### Finding the right strain along [111] under uniaxial stress for a chosen mean nearest-neighbour distance in LiH (rock salt)

For LiH (rock salt), the aim is a mean nearest-neighbour distance of 1.987 Å, within 0.001 Å. The question is what strain along [111] under uniaxial stress gets there, and PET-OMAD-S calculations in UPET 0.3.1 answer it. Not every setting is open to calculation. Runs can be carried out at -1.6, -0.8, 0, +0.8 and +1.6 % only.

To begin with, a calculation at 0 % yields 1.983 Å. The result so far is too low, and physics points the way: stretching a crystal usually moves its atoms apart. Moving accordingly to +0.8 % gives 1.987 Å. With that, the target of 1.987 Å is met within the tolerance after two runs.